## Which of the single layers that contain sulfur has the wanted minimum direct gap?

The aim is to find, among 14 single layers that contain sulfur, a crystal whose minimum direct gap is 1.874 eV within 0.070 eV. We calculate one candidate after another, using r2SCAN in VASP 6.6.1. Before starting, we gather the mean nearest-neighbour distances of the candidates from earlier calculations, as shown in the table below.

| candidate | mean nearest-neighbour distance (Å) |
|---|---|
| Ga3Se2S | 2.41 |
| In3TeSeS | 2.63 |
| Ga6Te3SeS2 | 2.45 |
| InGe2SbS5 | 2.65 |
| Al3TeSeS | 2.42 |
| PbS | 2.66 |
| ScSnSbS4 | 2.68 |
| GeSnS4 | 2.45 |
| Al4Se3S | 2.40 |
| SiSn2S6 | 2.39 |
| GeSnSe3S | 2.55 |
| HfTiS4 | 2.46 |
| Sn2SeS | 2.61 |
| Hf3Te2Se3S | 2.67 |

Among single layers that contain sulfur, a larger mean nearest-neighbour distance has mostly gone together with a smaller minimum direct gap in earlier results. This helps us decide which candidate to try.

For the first candidate, Hf3Te2Se3S, the calculation gives 0.533 eV.

Since this falls short, the next candidate should have a smaller mean nearest-neighbour distance. We take Ga6Te3SeS2, with 2.45 Å, and get 1.925 eV.

This is the crystal we were looking for, and the search ends here.